The aim is to find the biaxial strain in the (0001) plane at which Si7Sn (R3m) has a volume per atom of 22.23 Å³, to within 0.06 Å³. Runs are made with PET-OMAD-S in UPET. The calculations are limited to -2, -1, 0, +1 and +2 %, and no other settings are possible.

At 0 % the result is 21.60 Å³.

The value so far is too low. Since stretching a crystal usually gives it more volume, the next setting should lie on the side that corrects this, so the next run uses +1 %. It gives 21.90 Å³.

Drawing a straight line through the last two points puts the target near +2.1 %. We run at +2 %, the closest setting, and get 22.22 Å³.

With this, the target 22.23 Å³ is met within the tolerance. The search is complete.